# Crystals that contain gallium: a search by estimated Vickers hardness

We search 13 crystals that contain gallium for one with an estimated Vickers hardness of 4.3 GPa, allowing 0.1 GPa either way. Each candidate is calculated on its own, with MACE-MPA-0+D3(BJ) in MACE.

Here is the volume per atom for each candidate, as found in earlier calculations:

```
candidate           volume per atom (Å³)
AlGa5Sb6 (C222)                     28.7
GaIn3AsP3 (Pm)                      25.1
Al2GaInSb4 (P-4m2)                  30.2
GaAlSb2 (Pmn2_1)                    28.8
GaAs (zinc blende)                  22.8
Ga6SbAs2P3 (Cm)                     22.4
Ga2In4Sb3P3 (Cm)                    27.8
Al4GaSb4P (R3m)                     26.9
GaP (wurtzite)                      20.3
Ga6SbAs5 (P3m1)                     23.8
Al2Ga5InSb2P6 (Pm)                  22.6
Ga5InAs6 (P3m1)                     23.9
Ga6AsP5 (Cm)                        20.6
```

To choose well, we use what earlier results show for crystals that contain gallium, namely that a larger volume per atom mostly comes with a lower estimated Vickers hardness.

1. For GaP, the first one we try, the estimated Vickers hardness is 6.1 GPa.
2. We are above the target, which points to a larger volume per atom. The next candidate is GaIn3AsP3, with a volume per atom of 25.1 Å³, and it gives 4.3 GPa.

This is close enough to 4.3 GPa: GaIn3AsP3 gives 4.3 GPa. In total, we made two runs.